**Finding the biaxial strain in the (001) plane that gives AsSI (Pnma) a specified volume per atom**

This problem asks for the biaxial strain in the (001) plane that brings the volume per atom of AsSI (Pnma) to 27.2 Å³, within 0.1 Å³. Each run is a PET-OMat-S+D3(BJ) calculation in UPET 0.3.1. Calculations can be carried out only at the following settings: -2, -1, 0, +1 and +2 %.

Starting at 0 %, the calculation gives 26.7 Å³. The current value is too low. It is known that stretching a crystal usually gives it more volume, so the search continues with +1 %, which yields 26.9 Å³. A straight line through the last two runs reaches the target at about +2.5 %. The nearest available setting is +2 %, which gives 27.2 Å³. The result agrees with the target of 27.2 Å³ within the tolerance, so the search is complete after three runs.